PBE calculations in SIESTA locate the biaxial strain in the (001) plane that gives Cr2WMoN4 (Pmm2) a maximum atomic spin moment of 1.49 μB, within 0.03 μB. These calculations use structures previously relaxed with PBEsol. The setup permits calculations at -1.5, -0.75, 0, +0.75 and +1.5 % and at no other settings.

The search begins at 0 %, which gives 1.37 μB. That is too low, and one run does not show which way to go, so the second run uses -0.75 %. It gives 1.22 μB.

A straight line through the last two runs reaches the target at about +0.60 %. The nearest available setting is +0.75 %, which gives 1.49 μB. That result meets the tolerance, and the search ends after three runs.